## Target effective hole mass in crystals of three elements

Using LDA in FLEUR, the effective hole mass is calculated for candidates from 12 crystals of three elements in turn until one lies within 0.08 mₑ of 3.57 mₑ. Geometries come from a prior relaxation with PBEsol.

Earlier calculations give the minimum direct gap for every candidate, as shown in the following table.

| candidate | structure | minimum direct gap (eV) |
|---|---|---|
| Al2InSb3 | P3m1 | 0.5 |
| KLaTe2 | R-3m | 2.0 |
| HfTiO4 | I4_1md | 2.5 |
| SrSb2O6 | P-31m | 3.2 |
| Mg3Te2Se | P-6m2 | 1.0 |
| CuBS2 | I-42d | 1.6 |
| Y2Ga3N5 | R-3m | 1.6 |
| Al4As3P | Amm2 | 1.3 |
| KSnF3 | cubic perovskite | 1.5 |
| VCoSi | half-Heusler | 1.0 |
| TiNiGe | half-Heusler | 1.3 |
| ZrSiC2 | R3m | 1.0 |

The choice is guided by earlier results for crystals of three elements: a larger effective hole mass is mostly found where the minimum direct gap is larger.

For the first candidate, Mg3Te2Se, the effective hole mass comes out as 0.39 mₑ. Since the value is below the target, a crystal with a larger minimum direct gap is chosen next. This is SrSb2O6 (3.2 eV), which gives 3.57 mₑ. This is within the tolerance. The search ends after two runs with this crystal.